Using PBE in the unnamed plane-wave code, we calculate the effective hole mass of 14 crystals of four elements one by one until one reaches 2.09 mₑ within 0.08 mₑ.

Earlier calculations give the following band gap for the candidates:

```json
[
  {"candidate": "YSc2GaN4 (R3m)", "band gap (eV)": 0.564},
  {"candidate": "YSc3GaN5 (R3m)", "band gap (eV)": 0.377},
  {"candidate": "CdPb4Te2Se3 (Cm)", "band gap (eV)": 0.636},
  {"candidate": "AlInAsP (R3m)", "band gap (eV)": 1.041},
  {"candidate": "Y2TaNbO8 (P1)", "band gap (eV)": 2.909},
  {"candidate": "BaSrZr2O6 (Cmmm)", "band gap (eV)": 3.178},
  {"candidate": "Ga6SbAs2P3 (C2)", "band gap (eV)": 0.502},
  {"candidate": "Cd3TeSeS (Cm)", "band gap (eV)": 0.462},
  {"candidate": "ZnPbTeSe (P3m1)", "band gap (eV)": 0.735},
  {"candidate": "LaAl2GaO6 (R3)", "band gap (eV)": 3.747},
  {"candidate": "YAl3In2N6 (P3m1)", "band gap (eV)": 1.213},
  {"candidate": "KHf2BiO6 (C2/m)", "band gap (eV)": 3.051},
  {"candidate": "Mg3ZnSn2O8 (Pm)", "band gap (eV)": 2.289},
  {"candidate": "ZrHf2SnSe8 (I-42m)", "band gap (eV)": 0.442}
]
```

Among crystals of four elements, a larger band gap has mostly gone with a larger effective hole mass in earlier results, and the choice follows this. We start with Ga6SbAs2P3. Its effective hole mass comes out as 0.10 mₑ. Below target. The next candidate, Y2TaNbO8, has a larger band gap of 2.909 eV and gives 1.87 mₑ. Linear estimate from the last two results: band gap about 3.208 eV. Nearest remaining: BaSrZr2O6, with 3.178 eV, giving 1.28 mₑ. BaSrZr2O6 breaks the rule of thumb, moving the result away from the target. So band gap is not all that counts, and the search goes on. Since the value is too low, we pick LaAl2GaO6, whose band gap is larger at 3.747 eV. The result is 2.14 mₑ. This crystal is therefore the one looked for. Search complete after four runs.